To find a crystal among 10 crystals of space group F-43m with a maximum zone-centre phonon frequency without LO shift of 1069.6 cm⁻¹ to within 40.0 cm⁻¹, sequential PET-OMat-S calculations were carried out in UPET.

For each candidate, the mean nearest-neighbour distance had been obtained in earlier calculations. These values are shown below.

| candidate | mean nearest-neighbour distance (Å) |
|---|---|
| WSiO4 | 1.680 |
| Na2InTl | 3.283 |
| Ti4AlCuSe8 | 2.430 |
| Sc4MnZnSe8 | 2.570 |
| MgSc4CdSe8 | 2.653 |
| CoNiCuSn | 2.591 |
| InAuPdSn | 2.992 |
| MnGaPtRu | 2.641 |
| ZrHfAlPt | 2.882 |
| SrTiCuH6 | 1.931 |

The selection relied on a trend observed earlier for crystals of space group F-43m: where the mean nearest-neighbour distance was larger, the maximum zone-centre phonon frequency without LO shift was mostly lower.

The calculation for Na2InTl, the first candidate, yielded 150.3 cm⁻¹. As the result was too low, Ti4AlCuSe8 followed, with a smaller mean nearest-neighbour distance of 2.430 Å. It gave 328.4 cm⁻¹. Since the value fell short of the target, the next candidate was chosen with a smaller mean nearest-neighbour distance. The calculation for WSiO4 (1.680 Å) yielded 1060.5 cm⁻¹. This crystal was therefore identified as the one sought, and the search ended after three runs.